The question to be answered is which of 14 films that contain magnesium has an ionisation energy of 5.758 eV, within 0.100 eV. The ionisation energy is calculated for one candidate at a time with r2SCAN in VASP. The geometries were taken from an earlier relaxation carried out with PBEsol.

For each candidate, the band gap has been calculated previously. These values are collected in the table.

```
candidate	crystal structure	film	band gap (eV)
Mg3Te2S(11-20)	P3m1	6.5 Å	2.797
Mg3NiC4(010)	Immm	8.6 Å	0.342
MgCdSeS(11-20)	R3m	8.3 Å	2.654
MgCd3Te2S2(11-20)	R3m	6.5 Å	2.128
MgHgTeSe(11-20)	R3m	8.9 Å	1.611
La2MgHfO6(11-20)	–	11 Å, O at the surface	4.319
MgZnO2(100)	Pmmn	9.0 Å	1.358
MgGeO3(100)	C2/m	18.5 Å	3.440
MgSnCS(11-20)	R3m	3.8 Å	1.145
La2MgHfSO5(11-20)	–	11 Å, S at the surface	3.521
MgHg2Te2S(100)	Imm2	8.9 Å	0.890
Y2MgC2(11-20)	P-6m2	7.5 Å	0.201
MgSe(10-10)	wurtzite	14.6 Å	3.225
Mg3P2(11-20)	P-3m1	8.3 Å	1.398
```

The selection is guided by earlier results for films that contain magnesium, in which a larger band gap mostly accompanies a higher ionisation energy.

The search is begun with Mg3NiC4(010), for which 3.910 eV is obtained. A value below the target calls for a crystal with a larger band gap. The choice falls on MgCd3Te2S2(11-20) (2.128 eV), which yields 5.793 eV. The crystal sought has thus been found, after two runs.